### Longitudinal speed of sound of LiZnAs (half-Heusler) as a function of share of As replaced by P

This search varies the share of As replaced by P for LiZnAs (half-Heusler). The target is a longitudinal speed of sound of 5.68 km/s, give or take 0.06 km/s. The calculations use PET-OMAD-S in UPET 0.3.1. Runs are possible only at 0, 25, 50, 75 and 100 %.

At 25 %, the first run yields 5.12 km/s.

The value is too low. With one point the direction is unclear. At 50 %, the second run gives 5.38 km/s.

A straight line through the two latest points suggests 79 %. Running at 75 %, as close as the settings allow, gives 5.70 km/s.

This result meets the target. The search stops after three runs.